Goal of this workflow: among 12 crystals that contain oxygen, find one whose density is within 0.10 g/cm³ of 10.17 g/cm³. The candidates are calculated one at a time in SIESTA at the WC level.

The following table gives the mean atomic mass of each candidate, known before the search starts.

| candidate | structure | mean atomic mass (u) |
|---|---|---|
| CO2 | P6_322 | 15 |
| Y2HfTiO7 | C2/m | 47 |
| Si3SnO8 | C2/m | 28 |
| Ba2TiNbO6 | Fm-3m | 51 |
| K2BaGeO4 | I-4 | 44 |
| ScGa2InO6 | R3 | 40 |
| KNaGa2O4 | P1 | 33 |
| LuScO3 | C2/m | 54 |
| Zn3GaInO6 | R3m | 43 |
| LaAgO2 | P6_3/mmc | 70 |
| HfPbO3 | R3m | 87 |
| Ba2HfTiO6 | Amm2 | 60 |

For crystals that contain oxygen, earlier calculations suggest that mean atomic mass and density tend to rise together. The choice of the next candidate follows this trend.

To begin, we calculate LaAgO2 and obtain 6.07 g/cm³. Since we fell short, the next choice is HfPbO3, with a higher mean atomic mass of 87 u. Its result is 10.19 g/cm³. The result lies within the tolerance, which makes this crystal the answer.